The density of Sr2TiO4 (I4/mmm) as a function of the pressure

The question here is which pressure brings the density of Sr2TiO4 (I4/mmm) to 5.239 g/cm³ within 0.020 g/cm³, and we address it with PBEsol in VASP 6.6.1. Only the settings 0, 5, 10 and 15 GPa were available for the calculations, and any answer must be drawn from them.

A first calculation at 0 GPa gives 5.069 g/cm³. The value so far was too low. Because pressure raises the density, the next run used 5 GPa, which gave 5.241 g/cm³.

That is close enough to the target of 5.239 g/cm³, and the search is complete after two runs. Between the calculated points, a value of exactly 5.239 g/cm³ would correspond to about 4.94 GPa.